At which strain along [110] under uniaxial stress does the density of SiO2 (rutile) come to 4.228 g/cm³, within a tolerance of 0.006 g/cm³? Calculations with LDA, carried out in VASP, are used to answer this. Runs were possible at -1.2, 0, +1.2 and +2.4 % only, and the discussion below is confined to these settings.

At 0 %, the initial calculation yields a value of 4.309 g/cm³. At +2.4 %, the calculation gives 4.228 g/cm³. This setting was selected because the preceding value was too high and because stretching a crystal usually lowers its density. This is sufficiently close to the target value of 4.228 g/cm³, and the search ends here.